Screening crystals that contain tin for a given minimum direct gap

Search over 9 crystals that contain tin for a minimum direct gap of 0.388 eV, within 0.020 eV. Method: rev-vdW-DF2. Program: CP2K 2026.2. One candidate per run. The crystal structures come from an earlier relaxation with r2SCAN+D3(BJ). For every candidate, the mean atomic mass is already known. It is listed below.

| candidate | structure | mean atomic mass (u) |
|---|---|---|
| ZrSnSeS3 | P3m1 | 64.18 |
| Sn2SeS3 | P3m1 | 68.76 |
| BaSnF4 | P4/nmm | 55.34 |
| HfSn3S8 | P-3m1 | 65.92 |
| Sn4SeS7 | P3m1 | 64.85 |
| Zr2HfSnS8 | Cm | 61.34 |
| PtSnSe3S | Pm | 97.13 |
| Hf2Sn2Se5S3 | Cm | 90.45 |
| Hf4TiSnS12 | P-1 | 70.29 |

For crystals that contain tin, earlier results indicate that the minimum direct gap is mostly smaller where the mean atomic mass is higher. The search uses this to decide which candidate to try.

1. HfSn3S8 is calculated first. It gives 0.614 eV.
2. This is too high. The next candidate is Sn2SeS3, whose mean atomic mass is higher, at 68.76 u. It gives 1.143 eV.
3. For Sn2SeS3, the value moved the wrong way. The mean atomic mass is not the only factor. The search goes on. Since the result is above the target, we pick Hf4TiSnS12 with its higher mean atomic mass of 70.29 u. That gives 0.390 eV.

This is the one that was looked for, with the target of 0.388 eV met.